Among 12 crystals that contain silver, which one has a mean nearest-neighbour distance close to 1.9735 Å? We accept anything within 0.0300 Å. Each run is a PBEsol calculation in the unnamed code.

Before any run, we have the mean atomic mass of each candidate. It is listed below.

| candidate | structure | mean atomic mass (u) |
|---|---|---|
| In2CuAgS4 | I-4 | 66.2 |
| AgMo | Cmmm | 101.9 |
| LiAgO2 | R-3m | 36.7 |
| InAg5 | R32 | 109.0 |
| In3Ni2Ag | Cmmm | 95.0 |
| CrAgS2 | R3m | 56.0 |
| CuAg2Se3C3N3 | Cm | 49.5 |
| Cu2AgPt | P2 | 107.5 |
| TiGa2Ag | P-6m2 | 73.8 |
| CoCu2Ag | I4/mmm | 73.5 |
| AlCuAg | P3m1 | 66.1 |
| NiAgO2 | R-3m | 49.6 |

Earlier results give us a hint for crystals that contain silver. Those with a higher mean atomic mass mostly have a larger mean nearest-neighbour distance as well. We let this guide the choice.

1. We calculate InAg5 first and get 2.8876 Å.
2. That is too high. So we want a crystal whose mean atomic mass is lower. We take CuAg2Se3C3N3, with a mean atomic mass of 49.5 u. It gives 1.5545 Å.
3. A linear estimate from the last two points says the mean atomic mass should be about 68.2 u. The closest remaining candidate is In2CuAgS4, with 66.2 u. Its result is 2.3600 Å.
4. Draw a straight line through the last two results. It puts the target at a mean atomic mass of about 58.2 u. Of the crystals left, CrAgS2 comes nearest, at 56.0 u. It gives 2.3745 Å.
5. The rule of thumb fails for CrAgS2. Its result is further from the target. The mean atomic mass is only part of the picture. Since the value exceeds the target, we move to a lower mean atomic mass and take NiAgO2, whose mean atomic mass is 49.6 u. The result is 1.9695 Å.

That result falls inside the tolerance. The search ends here with this crystal, after five runs.